# Progress on finding the strain along [001] under uniaxial stress that gives Al2AsP (P-4m2) the wanted volume per atom

We have been determining, by calculation with LDA in Quantum ESPRESSO 7.5, which strain along [001] under uniaxial stress gives Al2AsP (P-4m2) a volume per atom of 21.28 Å³ to within 0.02 Å³. The calculations could only be carried out at -3, -1.5, 0, +1.5 and +3 %, so the answer has to be read from these settings.

The search opened with a run at 0 %, which gave 21.17 Å³. The value obtained so far was too low, and since stretching a crystal usually gives it more volume, the search moved to +3 %, which gave 21.38 Å³.

A linear estimate from the latest two points places the target at roughly +1.6 %, and the run at the nearest setting, +1.5 %, returned 21.27 Å³. That is close enough to the target of 21.28 Å³, and no further runs were needed.